Our goal is a crystal with an ionisation energy of 5.2 eV, within 0.1 eV, among 10 films that contain tin. With PBEsol in GPAW, we calculate one candidate at a time until we find one. The table below lists the band gap of every candidate, taken from earlier calculations.

```
candidate         crystal structure             film  band gap (eV)
SiSnC2(11-20)                   R3m            6.6 Å            0.4
Sn2SeS(100)                  Pmn2_1            6.2 Å            0.6
CdSnO3(11-20)                   R-3            8.2 Å            1.2
GeSnPb3C3(11-20)               P3m1            3.9 Å            0.7
Si2Sn(100)                     Imma  8.1 Å, H-capped            0.7
SiGe4Sn(100)                   Imm2  6.1 Å, H-capped            1.0
MoSnO4(110)                  I4_1md            4.7 Å            2.8
MgSnN2(11-20)                  P3m1            5.1 Å            0.3
SrMoSnO6(11-20)                P312           10.7 Å            1.6
SnO2(100)                    rutile            4.8 Å            1.9
```

Since earlier results for films that contain tin show that those with a larger band gap mostly have a higher ionisation energy, we let the band gap guide our choice.

Our first choice is CdSnO3(11-20). Its ionisation energy is 6.9 eV. Since we are above the target, the next candidate should have a smaller band gap. We choose MgSnN2(11-20), whose band gap is 0.3 eV, and get 5.2 eV. This crystal is therefore the one we were looking for, and the search ends here.